VASP 6.6.1 calculations with PBE guide the search. The target is a lattice parameter c of 28.04 Å for Ba3Zr2Te3S4 (I4mm), within 0.08 Å. We vary the pressure. The runs exist for 0, 2, 4 and 6 GPa, and for no other settings.

We begin with 0 GPa. This gives 29.68 Å. Here pressure usually shortens the lattice parameters. Our result is too high, so 4 GPa is the sensible next step. It yields 28.42 Å.

The last two runs give a linear estimate of about 5.2 GPa. We choose 6 GPa, the closest setting, and find 28.09 Å. The result is within the tolerance, so no further run is needed.